Calculations with r2SCAN, carried out in VASP, are used to find the shear strain between [110] and [001] at which CdS (zinc blende) has a band gap of 1.46 eV, to within 0.01 eV. At settings other than 0, +1.5, +3 and +4.5 %, no runs could be done.

A first run is made at 0 %. It gives 1.53 eV. The first run was made at one end of the available range of settings, and its value was too high. Only settings on one side therefore remain, and the next run, at +3 %, gives 1.47 eV. With this value the tolerance is met, and the search is complete.